## On the pressure required for a prescribed lattice parameter b of TaNbSe5 (Cmcm)

For TaNbSe5 (Cmcm), the pressure is sought that yields a lattice parameter b of 11.8535 Å, with a tolerance of 0.0600 Å. Answers are obtained from PBE calculations carried out with SIESTA. In the present work, only the settings 0, 1, 2 and 3 GPa were accessible to calculation.

The first run, at 1 GPa, gives 11.6090 Å.

The value obtained so far is too low. Since pressure usually shortens the lattice parameters, the next run used 0 GPa, which gave 11.8811 Å.

With this result inside the tolerance, the search is complete after two runs in total.

From the interpolated results, exactly 11.8535 Å corresponds to a setting of about 0.10 GPa.